Finding a crystal with a chosen band gap among crystals of four elements

We search 11 crystals of four elements for a band gap of 4.929 eV, within 0.100 eV. Each candidate needs its own calculation. These use PBE0 in VASP 6.6.1. The atomic positions and cells had already been relaxed with PBEsol. We already have the mean atomic mass of each candidate. The table shows these values.

```
candidate     structure  mean atomic mass (u)
Zr2TiSiO8          Cmm2                    32
Mg2Zn2TeSe3         R3m                    68
Al4SbAs2P            Pm                    51
YScAl4N6             Cm                    27
Zn2HgTeSe2         P3m1                   103
Ca2TaBiO6        P2_1/c                    57
Sr3Zr2Nb2O12       R-3m                    43
ScBiSeO2           I4mm                    73
LiFePO4            Pnma                    23
CdHgTeS            P3m1                   118
Al3In2SbAs4         R3m                    73
```

For crystals of four elements, earlier results link two properties. A higher mean atomic mass mostly comes with a smaller band gap. We pick candidates with this in mind.

First comes Zn2HgTeSe2. The calculated band gap is 1.626 eV.

This is too low. So we pick a crystal with a lower mean atomic mass: Zr2TiSiO8, with 32 u. It gives 4.522 eV.

The result is below the target. The next candidate should have a lower mean atomic mass. We take LiFePO4, whose mean atomic mass is 23 u. It gives 4.890 eV.

The result is close enough to the target. This crystal is the answer.